The question addressed here is at which biaxial strain in the (001) plane the product of resistivity and mean free path of TaC (rock salt) reaches 6.985 ×10⁻¹⁶ Ω m², within 0.010 ×10⁻¹⁶ Ω m². It is answered by r2SCAN calculations in the unnamed code. Within the present scheme, calculations are possible exclusively at -0.8, 0, +0.8 and +1.6 %.

The search begins at +1.6 %, where the value is 7.112 ×10⁻¹⁶ Ω m². The search began at an extreme of the available settings. The value obtained there was too high, which leaves only settings on one side. Of these, +0.8 % is taken next and gives 7.064 ×10⁻¹⁶ Ω m².

The straight line through the two most recent results meets the target at roughly -0.52 %. At -0.8 %, the nearest setting that can be used, the calculation gives 6.911 ×10⁻¹⁶ Ω m². From a linear estimate based on the last two runs, the target lies at about -0.03 %. The next run is therefore made at 0 %, the nearest available setting, and gives 6.979 ×10⁻¹⁶ Ω m². With 6.979 ×10⁻¹⁶ Ω m² at 0 %, the target of 6.985 ×10⁻¹⁶ Ω m² is met, after four runs.